# Search among crystals that contain silicon for a target minimum direct gap

The task is to pick out, from 15 crystals that contain silicon, a crystal whose minimum direct gap is 1.41 eV within 0.10 eV. Candidates are run one after another with LDA in CP2K. Mean nearest-neighbour distance for each candidate, from earlier calculations:

| candidate | structure | mean nearest-neighbour distance (Å) |
|---|---|---|
| Si7Sn3 | R3m | 2.4291 |
| SiSn | wurtzite | 2.5572 |
| Si5Ge | I-4m2 | 2.3413 |
| Si5Sn3 | P-4m2 | 2.4859 |
| Si3Ge5 | Cm | 2.3705 |
| Si2SnO6 | C222 | 1.6371 |
| SiGe2 | P3m1 | 2.3788 |
| SiPbP2 | R3m | 2.3193 |
| SiGe | zinc blende | 2.3735 |
| Si3GeO8 | P3m1 | 1.6036 |
| Si2GeSn3N8 | Cm | 1.9015 |
| Zn3SiGe2N6 | C2/m | 1.9925 |
| Si14GeSn | P-4m2 | 2.3506 |
| SiSe2 | Ibam | 2.2786 |
| Si9Ge | I-4 | 2.3367 |

Within crystals that contain silicon, earlier results suggest that a larger mean nearest-neighbour distance mostly means a smaller minimum direct gap. Candidates picked with that in mind.

1. For Si14GeSn, taken first, the calculated minimum direct gap is 0.30 eV.
2. Result below target. Next candidate Zn3SiGe2N6, whose mean nearest-neighbour distance of 1.9925 Å is smaller. It gives 1.15 eV.
3. From a linear estimate the target should lie at a mean nearest-neighbour distance of about 1.8830 Å. The nearest candidate still untried is Si2GeSn3N8, at 1.9015 Å, which gives 1.42 eV.

This crystal meets the target of 1.41 eV. Search ended after three runs.